Goal: a minimum direct gap of 0.41 eV, within 0.09 eV, among 17 crystals that contain selenium. Method: PBEsol in the unnamed plane-wave code, applied to one candidate after another. Earlier calculations give the formation energy of each candidate. The table lists these values.

| candidate | formation energy (eV/atom) |
|---|---|
| Zn4TeSe2S (Pm) | −0.611 |
| SrAlGaSe4 (P4/nbm) | −1.148 |
| K3NaSe2O8 (P-3m1) | −1.454 |
| LiSbSe2 (R-3m) | −0.644 |
| LaScSe3 (Pnma) | −1.898 |
| Cd4HgTe4Se (Imm2) | −0.352 |
| MgZn3SeS3 (P3m1) | −0.921 |
| VBiSe4 (P2_1/m) | −0.321 |
| SnPb3Te2Se2 (R3m) | −0.428 |
| Mg3Cd3SeS5 (P3m1) | −1.005 |
| LiTaCu2Se4 (P-42m) | −0.644 |
| Ge3SnTe2Se2 (Cm) | −0.206 |
| Cd5TeSe4 (I-4m2) | −0.522 |
| Zn3BeSeS3 (R3m) | −0.826 |
| ZnPb3Te2Se2 (R3m) | −0.372 |
| Mg2Zn2CdSe5 (I-4m2) | −0.854 |
| Ca3GeSe4 (Pmmm) | −1.564 |

Among crystals that contain selenium, a higher formation energy mostly goes with a smaller minimum direct gap. Earlier results show this. It guides which candidate to try next. Starting with Zn3BeSeS3, we obtain 2.35 eV. Too high. The next choice is Ge3SnTe2Se2, whose formation energy is higher, at −0.206 eV/atom. Its result is 0.35 eV. That crystal meets the target of 0.41 eV. The search ends after two runs.